Calculations with Stillinger-Weber, performed in LAMMPS 22 Jul 2025, are used to determine the biaxial strain in the (0001) plane at which the strain normal to the plane of ZnCdHg2Te2S2 (P3m1) equals −1.669 % to within 0.200 %. Calculations are available only at the following settings: -2, -1, +1 and +2 %.

The first run, at −2 %, gives 1.743 %. The result up to this point is too high. Given that a crystal that is stretched in a plane usually gets thinner across it, the setting +1 % is examined next. It gives −0.823 %. The last two results, joined by a straight line, point to about +2.0 %. Calculation at the nearest available setting, +2 %, returns −1.651 %. This is within the tolerance around the target, and no further runs are needed. The search required three runs in total.